Selecting from crystals of space group Pmc2_1 by mean nearest-neighbour distance

Calculations with r2SCAN in GPAW 26.7.0, done for one candidate at a time, are used to find which of 12 crystals of space group Pmc2_1 has a mean nearest-neighbour distance of 1.6716 Å, within 0.0400 Å.

Already available for all candidates is the mean atomic mass, listed here.

```json
[
  {"candidate": "TaVGe4", "mean atomic mass (u)": 87.1},
  {"candidate": "WSiC2", "mean atomic mass (u)": 59.0},
  {"candidate": "VMoGe4", "mean atomic mass (u)": 72.9},
  {"candidate": "TiSiC2", "mean atomic mass (u)": 25.0},
  {"candidate": "PdIrGe2", "mean atomic mass (u)": 111.0},
  {"candidate": "VWGe4", "mean atomic mass (u)": 87.6},
  {"candidate": "SrMgC2O6", "mean atomic mass (u)": 23.2},
  {"candidate": "AlBN2", "mean atomic mass (u)": 16.5},
  {"candidate": "Ni2SiGe", "mean atomic mass (u)": 54.5},
  {"candidate": "NiPtGe2", "mean atomic mass (u)": 99.8},
  {"candidate": "PdPtSi2", "mean atomic mass (u)": 89.4},
  {"candidate": "Ni3PtGe4", "mean atomic mass (u)": 82.7}
]
```

Since earlier results for crystals of space group Pmc2_1 show a larger mean nearest-neighbour distance mostly where the mean atomic mass is higher, the candidates are chosen with this in mind. A first calculation, for WSiC2, yields a mean nearest-neighbour distance of 1.9127 Å. With the value above the target, TiSiC2 is tried next for its lower mean atomic mass of 25.0 u. The result is 1.9122 Å. Too high. Moving to a lower mean atomic mass, the next choice is AlBN2 (16.5 u), which yields 1.6586 Å. With this crystal found, the search is complete after three runs.